Target: a volume per atom of 12.371 Å³ for ZrN (rock salt), within 0.010 Å³, set by strain along [001] under uniaxial stress. Runs use PBE in the unnamed code. The choice of setting is restricted to 0, +1, +2 and +3 %.

First run: 0 %, with 12.130 Å³. With the value too low and given that stretching a crystal usually gives it more volume, the next run uses +1 %. It gives 12.209 Å³. By a straight line through the last two results, the target lies at about +3.1 %. Run at the nearest setting, +3 %: 12.373 Å³. The result is within the tolerance, so the search stops here, after three runs.

The runs are given below in the sequence in which they were performed.

| strain (%) | volume per atom (Å³) |
|---|---|
| 0 | 12.130 |
| 1 | 12.209 |
| 3 | 12.373 |